Among 14 crystals of space group Imm2, I look for one with an effective electron mass of 0.59 mₑ, allowing 0.02 mₑ either way. Each candidate is calculated separately with PBE in VASP 6.6.1.

The following table lists the band gap for every candidate, as known from earlier calculations.

| candidate | band gap (eV) |
|---|---|
| Zn7Te2Se2S3 | 0.9 |
| ScAlBi2O6 | 1.7 |
| ZnCd2Te2Se | 0.5 |
| Hf3Ge3N8 | 0.8 |
| CaZn2TeS2 | 0.6 |
| Al4GaIn2N7 | 1.3 |
| YScAlIn2N5 | 1.5 |
| Mg2Zn2SiGeO8 | 2.3 |
| AlIn4AsP4 | 0.6 |
| CaHfAl2O6 | 4.2 |
| Mg4HgTe5 | 1.3 |
| SiGeO4 | 3.9 |
| Sc2GeSe3S | 0.5 |
| Mg4CdSe4S | 2.2 |

Earlier results on crystals of space group Imm2 link a larger band gap to a larger effective electron mass in most cases, and I rely on that when picking candidates. For Mg4CdSe4S, the first crystal I calculate, the result is 0.19 mₑ. The value falls short of the target, so I move to SiGeO4, whose band gap of 3.9 eV is larger. The calculation gives 0.59 mₑ. This crystal meets the requirement, so no further candidates need to be checked.